Here we search for the biaxial strain in the (001) plane that gives SiO2 (rutile) a density of 4.041 g/cm³, with a tolerance of 0.010 g/cm³, by running PET-OMAD-S calculations in UPET. Runs are available at -1.5, 0, +1.5 and +3 % and at no other settings.

Starting at 0 %, the calculation returns 4.229 g/cm³. The result is too high, and stretching a crystal usually lowers its density. Following that, we choose +1.5 % for the next run and obtain 4.136 g/cm³.

From a linear estimate through the last two runs we get about +3.0 %, so we run at the nearest available setting, +3 %. It gives 4.044 g/cm³. This result is close enough to the target, so the search stops after three runs.